Exercise: search 13 crystals that contain arsenic for a density of 2.878 g/cm³. The tolerance is 0.200 g/cm³. We calculate one candidate at a time with PBEsol in VASP 6.6.1. Each candidate's mean atomic mass is given below. These values are known before the search begins.

```
candidate           mean atomic mass (u)
ScTaAl2As2 (F222)                  71.62
Al4As3P (Pmm2)                     45.46
NbAs (I4_1md)                      83.91
AlIn3Sb2As2 (C2)                   95.60
Ga3As2N5 (I-4m2)                   42.90
TaNb3Bi2As2 (Pmm2)                128.43
TaNb3As2N2 (Pmm2)                  79.69
Mg3SbAs (P2/m)                     53.92
Al3AsP2 (Imm2)                     36.30
BaNi2SbAs (I4mm)                   90.28
AlIn2SbAs2 (I-4m2)                 88.04
GaInAs2 (Fd-3m)                    83.60
Y2AlAs3 (P-6m2)                    71.59
```

We can use a trend found in earlier results for crystals that contain arsenic. In these crystals, the density is mostly higher where the mean atomic mass is higher. That guides our choice. We start with NbAs. The calculation gives 8.125 g/cm³. The result exceeds the target. The next candidate should have a lower mean atomic mass. We take Al3AsP2, whose mean atomic mass is 36.30 u, and obtain 2.838 g/cm³. This lies within the tolerance. The search therefore stops at this crystal.